### Target effective hole mass within crystals of space group I-4m2

Target: an effective hole mass of 2.4 mₑ, within 0.1 mₑ, among 9 crystals of space group I-4m2. Calculations run one candidate at a time, with r2SCAN in VASP 6.6.1. Structures were relaxed beforehand with PBEsol.

The candidates, with band gap as known from earlier calculations:

\begin{tabular}{lr}
\hline
candidate & band gap (eV) \\
\hline
Al2BP3 & 1.104 \\
ZrHfSi2S8 & 1.973 \\
ZrHfSi2O8 & 5.402 \\
LuNbSi2O8 & 3.258 \\
ZrHfSi2Se8 & 1.072 \\
AlIn2AsP2 & 1.419 \\
MgHg2S3 & 0.900 \\
MgZn3Cd4Te8 & 1.540 \\
Ga5SbAs4 & 0.583 \\
\hline
\end{tabular}

Earlier results for crystals of space group I-4m2 show that those with a larger band gap mostly have a larger effective hole mass. This guides the choice. Al2BP3 is calculated first and gives 0.3 mₑ. Since the value is too low, ZrHfSi2O8 is tried next for its larger band gap of 5.402 eV. It gives 2.4 mₑ. Close enough to 2.4 mₑ, so this crystal is the one looked for.